# Choosing the biaxial strain in the (0001) plane to tune the minimum direct gap of WMoSe2S2 (P-6m2)

At which biaxial strain in the (0001) plane does the minimum direct gap of WMoSe2S2 (P-6m2) reach 0.53 eV, within 0.03 eV? Calculations with rev-vdW-DF2 in CP2K answer this. No setting other than -3, -1.5, 0 and +1.5 % can be run.

First result: 0.94 eV, at -3 %. With the first run at an extreme setting and its value too high, the search can only continue to one side. -1.5 % gives 0.73 eV. A linear estimate from the last two runs puts the target at about -0.1 %, so we run the closest setting, 0 %, and get 0.54 eV. That matches 0.53 eV within tolerance, so the search stops here, after three runs.